Selection among crystals of space group I4/mmm by minimum direct gap

The task is to find, among 9 crystals of space group I4/mmm, one with a minimum direct gap of 2.04 eV ± 0.10 eV. The candidates are calculated one after another with PBE in CP2K. The crystal structures were relaxed beforehand with r2SCAN.

The search is guided by the mean atomic mass, which is known for all candidates:

```
candidate   mean atomic mass (u)
SiO2                       20.03
BaCu2Se2                   84.47
ZrHf2O6                    60.47
Zr2Pb3O7                   76.34
ScAg3Cl4F2                 54.84
Cd4CF4                     59.74
Ag4WO4                     75.48
Ba3Zr2O7                   58.87
BaCu2S2                    65.71
```

For crystals of space group I4/mmm, earlier results suggest that a higher mean atomic mass usually comes with a smaller minimum direct gap, so the choice follows that trend.

The first candidate is ScAg3Cl4F2. Its minimum direct gap comes out as 2.80 eV.

The last value is too high. Choosing a higher mean atomic mass leads to ZrHf2O6, with a mean atomic mass of 60.47 u, which gives 3.80 eV.

The result for ZrHf2O6 does not follow the rule of thumb, since it is further from the target. The mean atomic mass is only part of the picture, and the search goes on. Since the value exceeds the target, we turn to a crystal with a higher mean atomic mass, Zr2Pb3O7 (76.34 u). Its result is 2.03 eV.

With a result this close to 2.04 eV, this crystal is the one looked for, and the search is complete.